Density of NbWMo2S8 (Pmm2) as a function of pressure

We determine, with GFN1-xTB calculations in tblite, the pressure that brings the density of NbWMo2S8 (Pmm2) to 6.378 g/cm³ within 0.030 g/cm³. The available settings are limited to 0, 1.5, 3 and 6 GPa.

A first calculation at 0 GPa gives 5.864 g/cm³.

Given that pressure raises the density and that the present value is too low, the next run uses 3 GPa. Its result is 6.158 g/cm³.

The last two runs, joined by a straight line, point to about 5.2 GPa. At 6 GPa, the nearest available setting, the result is 6.390 g/cm³.

With this result inside the tolerance, the search is complete after three runs.